We need the biaxial strain in the (111) plane that brings the density of SrTiO3 (cubic perovskite) to 5.367 g/cm³, within 0.010 g/cm³. Runs are made with PBEsol in VASP 6.6.1. Runs are possible at -3, -2, -1 and 0 % only.

We begin at 0 % and get 5.153 g/cm³. The value so far is too low. Since stretching a crystal usually lowers its density, the next setting is -2 %. It gives 5.293 g/cm³. A straight line through the last two runs reaches the target at about -3.1 %. The nearest available setting is -3 %. It gives 5.363 g/cm³. The result is close enough to 5.367 g/cm³. The search ends here, after three runs.